The question is which pressure gives BaO (rock salt) a mean nearest-neighbour distance of 2.712 Å, within 0.005 Å. It was answered by calculations with rigid-ion Morse in LAMMPS. Calculations are available only at the following settings: 0, 2, 4 and 8 GPa.

The search begins at 0 GPa, which gives 2.751 Å.
The value so far is too high. Since pressure usually brings the atoms closer together, the next setting to try is 4 GPa, which gives 2.696 Å.
A straight line through the last two runs reaches the target at about 2.8 GPa. The nearest available setting is 2 GPa, which gives 2.721 Å.
No setting reaches the target within the tolerance. The target of 2.712 Å lies between the results for 2 GPa and 4 GPa, which are neighbours, but neither is close enough. The nearer one is 2 GPa, with 2.721 Å. A straight line between the two results would hit the target at about 2.7 GPa.

The runs described in this entry are summarised below, in the order in which they were run.

| pressure (GPa) | mean nearest-neighbour distance (Å) |
|---|---|
| 0 | 2.751 |
| 4 | 2.696 |
| 2 | 2.721 |